At what biaxial strain in the (110) plane does the density of Pt3Sn (Cu3Au type) come to 18.387 g/cm³, within 0.010 g/cm³? Calculations with PBEsol in the unnamed plane-wave code will settle this. We should keep in mind that runs can only be made at the following settings: -2.25, -1.5, -0.75 and 0 %.

The first calculation is done at 0 %. It gives 18.177 g/cm³.

The value so far is too low. Since stretching a crystal usually lowers its density, the next setting should lie on the side this indicates, and so we take -0.75 %, which gives 18.288 g/cm³.

The straight line through the two most recent results crosses the target close to -1.42 %. So we run at -1.5 %, the nearest setting, and get 18.382 g/cm³.

With this the target of 18.387 g/cm³ is reached within the tolerance, and the search ends after three runs.

The following table gathers the runs from the preceding steps, kept in their original order.

```
strain (%),density (g/cm³)
0,18.177
-0.75,18.288
-1.5,18.382
```